**Selection by mean nearest-neighbour distance among crystals of four elements**

This entry records a search among 12 crystals of four elements for one with a mean nearest-neighbour distance of 2.036 Å, to within 0.030 Å. Candidates are calculated one after another using LDA in GPAW. The candidates and their known values of the mean atomic mass are listed below.

```
candidate             mean atomic mass (u)
GaGeBiS4 (I-4m2)                     68.51
GeBi2Te2Se2 (I-4m2)                 129.10
CaMg2C3N6 (C2/m)                     17.40
LiGaSeS (I2_12_12_1)                 46.92
Sc2GaInO6 (P-3m1)                    37.04
Cd6Te2SeS3 (P3m1)                    92.07
Sr2ZrPbO6 (P4/mmm)                   56.97
Li2Zn2GaSb (R3m)                     56.02
Cs2InAgCl6 (Fm-3m)                   70.12
TiSnPb2O6 (Pmm2)                     67.70
W2TeSe2S (P3m1)                     114.21
Ge3TeSeS (P3m1)                      76.09
```

Previous results for crystals of four elements point to a common tendency, namely that a higher mean atomic mass mostly accompanies a larger mean nearest-neighbour distance. This informs the choice.

Starting with W2TeSe2S, the result was 2.502 Å. The result exceeds the target. The next candidate is therefore Ge3TeSeS, whose mean atomic mass is lower at 76.09 u. Its result was 2.674 Å. For Ge3TeSeS, the result moved in the wrong direction. This shows that the mean atomic mass is not all that matters. The search continues with the remaining candidates. As the value is too high, the search moved to a lower mean atomic mass, choosing CaMg2C3N6 (17.40 u). The calculation gave 1.479 Å. The straight line through the two latest results met the target at a mean atomic mass of about 44.76 u, and LiGaSeS, at 46.92 u, was the nearest candidate left. It gave 2.338 Å. Drawing a straight line through the previous two results pointed to a mean atomic mass of about 36.54 u. Among those left, Sc2GaInO6 (37.04 u) was closest. Its result was 2.036 Å. This identifies the crystal in question, and no further candidates were examined.